# A screen of crystals with the cubic perovskite structure for a chosen transverse speed of sound

Which of 14 crystals with the cubic perovskite structure has a transverse speed of sound of 4.5 km/s, within 0.1 km/s? We calculate the transverse speed of sound one candidate at a time with SevenNet-l3i5 in SevenNet 0.13.0. Here is the mean nearest-neighbour distance of each candidate, as found in earlier calculations.

```
candidate  mean nearest-neighbour distance (Å)
HfGeO3                                  2.2138
SrTiO3                                  2.1352
YAlO3                                   2.0135
GaCoO3                                  1.9981
LaFeS3                                  2.4508
NiBiO3                                  2.0596
ScAlO3                                  1.9750
ZrGeO3                                  2.2431
RbPbI3                                  3.4425
LaAlO3                                  2.0633
KSnF3                                   2.5489
AlGaO3                                  1.9839
LaFeSe3                                 2.5967
InCoO3                                  2.0085
```

Among crystals with the cubic perovskite structure, a larger mean nearest-neighbour distance has mostly gone with a lower transverse speed of sound in earlier results, which helps us decide what to try. Our first calculation is for LaFeSe3, and it gives a transverse speed of sound of 1.7 km/s. Since the result is below the target, we pick a crystal with a smaller mean nearest-neighbour distance, namely ScAlO3 (1.9750 Å). It gives 5.2 km/s. Drawing a straight line through the two latest results suggests a mean nearest-neighbour distance of about 2.0993 Å. The closest remaining candidate is SrTiO3 (2.1352 Å), which gives 4.5 km/s. This crystal is the one we were looking for, and the search stops here.